This section searches 12 films with (10-10) faces that contain oxygen for an electron affinity of 4.63 eV, with a tolerance of 0.08 eV. The electron affinity of each candidate is computed in turn with VASP at the r2SCAN level. Values of the band gap from earlier calculations are available for the candidates and are summarised below.

| candidate | crystal structure | film | band gap (eV) |
|---|---|---|---|
| MgO(10-10) | wurtzite | 8.6 Å | 3.48 |
| HfSiO4(10-10) | P6_3mc | 5.1 Å | 5.27 |
| ScAl2GaO6(10-10) | P-3m1 | 5.4 Å | 2.81 |
| KAlMo2O8(10-10) | P-3m1 | 9.7 Å | 0.65 |
| AlInO3(10-10) | P6_3/mmc | 8.5 Å | 1.91 |
| MgZn2Cd3O6(10-10) | P31m | 15.2 Å | 1.12 |
| Mg3Zn2CdO6(10-10) | P31m | 5.0 Å | 2.53 |
| ZnO(10-10) | wurtzite | 5.6 Å | 1.66 |
| YAuO2(10-10) | P6_3/mmc | 12.2 Å | 3.01 |
| SiO2(10-10) | R32 | 4.6 Å | 4.44 |
| MgZn3Cd2O6(10-10) | P31m | 10.2 Å | 1.50 |
| MgZnO2(10-10) | R-3m | 4.3 Å | 1.14 |

The choice was guided by earlier results for films with (10-10) faces that contain oxygen, in which a larger band gap mostly comes with a smaller electron affinity.

The search begins with HfSiO4(10-10), which gives 2.69 eV. The value is below the target, and ScAl2GaO6(10-10), with a smaller band gap of 2.81 eV, is tried next. It gives 3.84 eV. From the last two results, a linear estimate gives roughly 1.12 eV for the band gap. The candidate left that comes nearest is MgZn2Cd3O6(10-10) (1.12 eV). It gives 4.68 eV. The search ends here, as this crystal fits the target. In total, three runs were made.